### Screening crystals of two elements for a specified band gap

Which of these 8 crystals of two elements reaches a band gap of 4.5 eV, within 0.1 eV? Candidates are calculated singly with DD-RSH-CAM in the unnamed code. Structures: relaxed with HSE06+D3 before the calculations reported here.

The mean atomic mass of each candidate is already known:

```
candidate	structure	mean atomic mass (u)
CS2	Pnma	25
Se2C	rutile	57
Te2C	Pnma	89
Se2C	Pnma	57
InSe	P-6m2	97
InSe	R3m	97
MoSe2	P6_3/mmc	85
WS2	R3m	83
```

For crystals of two elements, earlier results show that those with a higher mean atomic mass mostly have a smaller band gap, so the choice follows mean atomic mass.

1. First, Te2C. Its band gap comes out as 2.0 eV.
2. To bring the value up, we choose a lower mean atomic mass. Se2C (Pnma) has 57 u and gives 4.4 eV.

This crystal meets the tolerance and ends the search.